In this example we had 13 crystals of two elements and wanted to find one with an effective electron mass of 0.167 mₑ, within 0.040 mₑ. We calculated the effective electron mass with LDA in SIESTA 5.4.2, one candidate at a time. All structures had been relaxed with PBEsol before we ran the calculations described here.

We began by looking up the band gap of each candidate, which earlier calculations had already provided. These values are collected here.

| candidate | structure | band gap (eV) |
|---|---|---|
| BAs | zinc blende | 1.33 |
| CaF2 | Pnma | 7.56 |
| AlN | wurtzite | 4.40 |
| PbF2 | Pnma | 4.16 |
| Sn3N4 | P31c | 0.37 |
| SiO2 | P4_32_12 | 5.53 |
| Si3N4 | P6_3/m | 3.99 |
| GaN | wurtzite | 2.05 |
| AlSb | wurtzite | 0.99 |
| Nb2O5 | Pmm2 | 1.22 |
| HfO2 | P2_1/c | 3.83 |
| SiO2 | P3_121 | 5.60 |
| HfO2 | Pca2_1 | 4.21 |

Among crystals of two elements, a larger band gap had mostly gone together with a larger effective electron mass in earlier results. This pattern helped us decide which candidate to try. The search started with Si3N4. The calculation gave 0.494 mₑ. The result was above the target. We therefore picked GaN, with a smaller band gap of 2.05 eV, and got 0.175 mₑ. The value lay within the tolerance, so this crystal was the one, and the search was complete after two runs.